**Searching among crystals with the wurtzite structure for a crystal with a chosen band gap**

Among 10 crystals with the wurtzite structure, the aim is to find a crystal with a band gap of 0.948 eV, within 0.040 eV. Each candidate is calculated in turn, using LDA in Elk. Structural relaxation was carried out earlier with r2SCAN, and the relaxed structures served as input for these calculations. Each candidate's mean atomic mass is already known and serves as a guide. The values are listed below.

| candidate | mean atomic mass (u) |
|---|---|
| BP | 20.9 |
| GeSn | 95.7 |
| AlN | 20.5 |
| InN | 64.4 |
| CdS | 72.2 |
| HgSe | 139.8 |
| ZnSe | 72.2 |
| LaN | 76.5 |
| GePb | 139.9 |
| GaSb | 95.7 |

In earlier results for crystals with the wurtzite structure, crystals whose mean atomic mass is higher mostly have a band gap that is smaller, which serves as a guide for the selection. The first calculation, for GaSb, yields 0.000 eV. Since the result lies below the target, a crystal with a lower mean atomic mass is taken next: InN, at 64.4 u, which gives 0.000 eV. With the last result too low, BP is chosen next for its lower mean atomic mass of 20.9 u. Its calculation gives 0.924 eV. Since the result lies within the tolerance around the target of 0.948 eV, this crystal is the one sought, and the search is complete.